Question: at which biaxial strain in the (0001) plane does the phonon-limited electron mobility at 300 K in the strained plane of YScGaN3 (P3m1) reach 351.1 cm²/(V s), within 3.0 cm²/(V s)? Calculations with PBEsol in Quantum ESPRESSO are used to answer it. Mobilities combine HSE06 bands (VASP) with GGA electron–phonon couplings (Quantum ESPRESSO). For this search, runs are limited to -2.25, -1.5, -0.75 and 0 %.

The first run, at 0 %, gives 305.2 cm²/(V s). Because the starting setting lies at the edge of the range and its result is too low, the remaining settings all lie on one side. Of these, -0.75 % is run next and yields 330.1 cm²/(V s).

Fitting a straight line to the last two results puts the target near -1.38 %. The run is made at -1.5 %, the nearest available setting, and gives 349.9 cm²/(V s). This is within the tolerance of the target, and the search stops after three runs.